On the isotropic strain at which W (bcc) attains a set shortest interatomic distance

Sought: the isotropic strain at which the shortest interatomic distance of W (bcc) reaches 2.66 Å, within 0.01 Å. This is answered by calculations with r2SCAN in the unnamed code. Only the settings -3, -2.5, -2, -1.5, -1, -0.5 and 0 % can be used for runs.

First, 0 % is tried, giving 2.74 Å. So far the result is too high. It is known that stretching the lattice lengthens the bonds. The next setting was therefore -1 %, which gave 2.72 Å. The step went the right way and fell short, so -2 % is tried next. It gives 2.69 Å. A linear estimate from the last two runs puts the target near -3.00 %. The closest setting available is -3 %, which gives 2.66 Å. At -3 % the result, 2.66 Å, meets the target. The search stops here.